The question is at which biaxial strain in the (001) plane the in-plane stress of GaSb (zinc blende) reaches 0.754 GPa, within 0.100 GPa. Calculations with PET-OMat-S in UPET answer it. Runs are available only at -2, -1, +1 and +2 %.

The first run, at +2 %, gives 1.357 GPa. The last result was too high. The next setting was chosen on the side indicated by a known effect. That effect is that more stretching needs more tensile stress. With +1 %, the value is 0.741 GPa.

The search finished after two runs. The last result is within the tolerance. Between the runs, interpolation gives about +1.02 % for exactly 0.754 GPa.